We have 8 crystals that contain fluorine and want the one whose transverse speed of sound is 3.41 km/s, within 0.05 km/s. Each candidate gets its own HSE06 calculation in the unnamed plane-wave code, one after another. Each candidate's mean atomic mass is already available, as listed here:

| candidate | mean atomic mass (u) |
|---|---|
| CoPtF6 (R-3) | 46 |
| MnZnF6 (Fm-3m) | 29 |
| BaAsF (Cmcm) | 77 |
| SrNiF6 (R-3m) | 33 |
| CaSiF6 (Fm-3m) | 23 |
| CaMnF6 (Fm-3m) | 26 |
| MgMnF6 (Fm-3m) | 24 |
| MgHfF6 (R-3) | 40 |

So, going by earlier results for crystals that contain fluorine, a higher mean atomic mass mostly means a lower transverse speed of sound, and that is how the candidate is chosen.

We start with MgHfF6, and its transverse speed of sound comes out as 3.05 km/s. Since that is too low, MnZnF6, with a lower mean atomic mass of 29 u, is next. Result: 3.20 km/s. We're below the target, so we pick CaSiF6, whose mean atomic mass of 23 u is lower. That gives 3.39 km/s. So this is the crystal we were looking for.